This search concerns Ba3ZrTi2O9 (Cmmm) and its transverse strain. The target is -0.20 %, with a tolerance of 0.04 %. The setting to vary is the strain along [100] under uniaxial stress, and the runs use rigid-ion Morse in LAMMPS. Calculations are available only at -1.6, -0.8, +0.8 and +1.6 %.

At -1.6 %, the first run gives 0.40 %. At this point the value is too high. The relevant fact is that a crystal that is stretched in one direction usually shrinks across it. This points to -0.8 % as the next setting. The run gives 0.20 %.

The last two runs define a straight line. That line meets the target at about +0.80 %. The next run is at the nearest available setting, +0.8 %, and gives -0.19 %. This meets the target. At +0.8 %, the value is -0.19 %.